We look for a crystal among 16 crystals of space group Pm with a bulk modulus of 162 GPa. A deviation of up to 6 GPa is accepted. Each candidate is calculated separately with SevenNet at the SevenNet-l3i5 level. For each candidate, the volume per atom is known from earlier calculations. The table lists these values.

\begin{tabular}{lr}
\hline
candidate & volume per atom (Å³) \\
\hline
ZrGeSn2O8 & 12.07 \\
In6SbAs3P2 & 29.60 \\
Co3NiCu4 & 11.29 \\
ZrHfTi2Si8 & 15.50 \\
Fe2Te3S & 19.60 \\
CoPd2PtSi4 & 14.29 \\
Ni6Pd2Si3Ge & 12.25 \\
Hf4V2C3N3 & 11.07 \\
FeOsSb3As & 19.61 \\
Ga4In2Sb5P & 30.11 \\
Zr2Hf2H7O & 9.84 \\
Ni7PdSiGe7 & 13.80 \\
Cu2AgGe & 14.69 \\
NiPdPt4Ge3 & 15.40 \\
NiPt4WMoSi5 & 14.85 \\
Al3In5Sb5P3 & 30.10 \\
\hline
\end{tabular}

We pick candidates using earlier results for crystals of space group Pm. In that group, a larger volume per atom mostly means a lower bulk modulus.

For ZrGeSn2O8, the first candidate, we get 185 GPa. This is too high. So we pick a crystal with a larger volume per atom: NiPt4WMoSi5, at 14.85 Å³. It gives 189 GPa. NiPt4WMoSi5 went the wrong way. The volume per atom alone does not decide the outcome. Since the value is too high, we look for a larger volume per atom. Fe2Te3S has 19.60 Å³. It gives 86 GPa. The last two results suggest, by a straight line, a volume per atom of about 16.10 Å³. Among those left, ZrHfTi2Si8 is nearest with 15.50 Å³. It yields 132 GPa. Since the value is too low, we look for a smaller volume per atom. NiPdPt4Ge3 has 15.40 Å³. It gives 162 GPa. The result is close enough to the target. So this crystal is the one we wanted.